For NbS2 (single layer), the biaxial strain in its plane is varied until the density of states at the Fermi level is 1.110 states/eV per atom within 0.009 states/eV per atom. Each run is a PBE calculation in CP2K. Possible settings: 0, +1, +2 and +3 % only.

At 0 % the result is 0.917 states/eV per atom. Result too low at the extreme setting used first. Only one side is left to try, starting with +2 %: 1.036 states/eV per atom. The last two runs give a linear estimate of about +3.2 %. Nearest available: +3 %, with 1.107 states/eV per atom. This is within the tolerance, so the search ends.